## Matching a required effective electron mass within crystals of space group C2/m that contain nitrogen

The task is to identify which of 8 crystals of space group C2/m that contain nitrogen reaches an effective electron mass of 0.95 mₑ within 0.03 mₑ. Calculations with rev-vdW-DF2 in CP2K 2026.2 treat one candidate at a time.

The table below lists the band gap of every candidate, taken from earlier calculations.

```
candidate,band gap (eV)
HfSiGe4N8,0.9
SiGe4PbN8,0.5
ZrSiGe4N8,0.6
Sc2Al2InN5,1.2
B2PN,0.4
NaN3,4.0
Sc2Al2GaN5,1.1
CaCd2C3N6,2.5
```

For crystals of space group C2/m that contain nitrogen, earlier results indicate that the band gap and the effective electron mass mostly rise together: a larger band gap tends to accompany a larger effective electron mass. The choice of candidates follows this.

The first candidate is HfSiGe4N8, with an effective electron mass of 0.17 mₑ.

To raise the value, the next candidate is NaN3, with a larger band gap of 4.0 eV. Its result is 1.03 mₑ.

Because the result is too high, CaCd2C3N6 is calculated next. Its band gap of 2.5 eV is smaller, and it yields 0.71 mₑ.

No untried candidate has a band gap between 2.5 eV and 4.0 eV, which is the range that the guiding rule and the results so far indicate for the wanted crystal. The search therefore stops at this point. Its closest result was the value of 1.03 mₑ for NaN3.